The question is which pressure brings the maximum zone-centre phonon frequency without LO shift of TiCu (P4/nmm) to 308.41 cm⁻¹, within 0.90 cm⁻¹. Calculations with PET-MAD-S 1.6 in UPET answer it. Runs are available only at 0, 1.5, 3 and 6 GPa.

The search begins at 0 GPa, with a result of 304.55 cm⁻¹. The first run used the setting at one end of the range, and its value came out too low. That leaves only the settings on one side, so 1.5 GPa is tried next. It gives 308.99 cm⁻¹. This meets the target of 308.41 cm⁻¹ within tolerance, so no further runs are needed. Interpolating between the runs gives about 1.30 GPa for exactly 308.41 cm⁻¹.